To find which of 9 crystals that contain caesium came to a formation energy of −1.66 eV/atom, within 0.06 eV/atom, candidates were calculated singly in VASP 6.6.1 with PBE+U.

The mean atomic mass was already known for each candidate and is listed below.

```
candidate    structure  mean atomic mass (u)
Cs2V2Ga2O7        C2/m                 47.63
Cs4Rb2Co2O5       C2/m                 69.26
Cs2KCoO3        P2_1/c                 58.84
Cs6VSiF14         Cmmm                 51.93
CsNa3V2F12       P-4m2                 29.54
Cs2Co2As2O7         Cm                 49.66
CsMnSnF7          Cmcm                 43.95
Cs3MnNi2F9    P6_3/mmc                 49.47
Cs2KCo2F7         Fmmm                 46.31
```

For crystals that contain caesium, earlier results indicated that the formation energy was mostly higher where the mean atomic mass was higher. This rule guided the search. For the first candidate, CsNa3V2F12, the result was −3.04 eV/atom. The result was too low, so a crystal with a higher mean atomic mass was taken next: Cs2Co2As2O7, whose mean atomic mass is 49.66 u. It gave −1.66 eV/atom. With this result the crystal sought was found, and no further candidates were calculated.